Which of 10 crystals that contain tin has a band gap of 1.05 eV, within 0.05 eV? To answer this, PW91 calculations are run in ABINIT 10.8.3 on one candidate after another. The crystal structures were not relaxed with the method used for the properties but, in a preceding step, with PBEsol.

Each candidate's mean atomic mass is known from the outset and is listed below.

```
candidate	mean atomic mass (u)
Ge2SnO6 (C222)	40
HfSnS4 (Pmmn)	71
CdSnO3 (R3c)	56
Si5SnC6 (P3m1)	28
CoNi2Sn (Heusler)	74
SnO2 (Pbcn)	50
Ta2MnSnO8 (C2/m)	55
Si2Ge2SnC (P3m1)	55
ZnSnTe2 (P-4m2)	110
Ti4GaSn (P-6m2)	63
```

Earlier results for crystals that contain tin indicate that a higher mean atomic mass mostly goes together with a smaller band gap. The choice of candidates was based on this.

Starting with CoNi2Sn, the calculated band gap is 0.00 eV. With the result too low, SnO2 is chosen next for its lower mean atomic mass of 50 u. It gives 1.31 eV. The value exceeds the target, and the search therefore moves to a higher mean atomic mass. For CdSnO3, with a mean atomic mass of 56 u, the result is 0.78 eV. The value falls short of the target, and the search therefore moves to a lower mean atomic mass. For Ta2MnSnO8, with a mean atomic mass of 55 u, the result is 1.05 eV. Since this lies within the tolerance, the crystal in question is the one sought, and the search stops after four runs.